Using Quantum ESPRESSO with PBEsol, we search for the pressure that gives FePt3 (P4/mmm) a volume per atom of 14.055 Å³, accepting any result within 0.020 Å³ of this value. Runs are available at 0, 1.5, 3, 4.5 and 6 GPa and at no other setting.

The search opens with a run at 0 GPa, which gives 14.276 Å³. As the current result is too high and pressure lowers the volume per atom, the search continues on the side this indicates, with 1.5 GPa. That run gives 14.196 Å³. From a straight line through the last two points, the target should lie at about 4.1 GPa. The closest setting that can be used is 4.5 GPa, which yields 14.041 Å³. With this value inside the tolerance, the search is complete after three runs.